# Pressure required for a target lattice parameter c in Zn2CdHg3O6 (P3m1)

This memo describes a search for the pressure at which Zn2CdHg3O6 (P3m1) has a lattice parameter c of 18.05 Å, within 0.01 Å. Each run is a calculation with PET-MAD-S 1.6 in UPET. The available settings are limited to 0, 3, 6, 9 and 12 GPa, and no runs are possible between or beyond them.

A first run at 9 GPa gives 18.01 Å. This is too low, and one run alone does not show which way to go, so a second run is made at 6 GPa. It gives 17.97 Å. The straight line through the last two points crosses the target at about 12.0 GPa. Running at 12 GPa, the closest available setting, gives 18.05 Å. That is within the accepted range of the target, so the search finishes here.